The aim is to find the pressure for which Si (R-3) has a lattice parameter a of 9.10 Å, with a tolerance of 0.01 Å. Each run is a calculation with LDA in ABINIT. Results can be looked up for the settings 0, 2.5, 5 and 7.5 GPa, but not for any intermediate setting.

The first run, at 0 GPa, gives 9.31 Å.

Given that the value is too high and that pressure usually shortens the lattice parameters, the appropriate next setting is 5 GPa. It yields 9.16 Å.

A straight line through the two latest points meets the target at roughly 7.0 GPa, so the next run is at the nearest available setting, 7.5 GPa. It yields 9.10 Å.

This is within the tolerance, so the search stops here.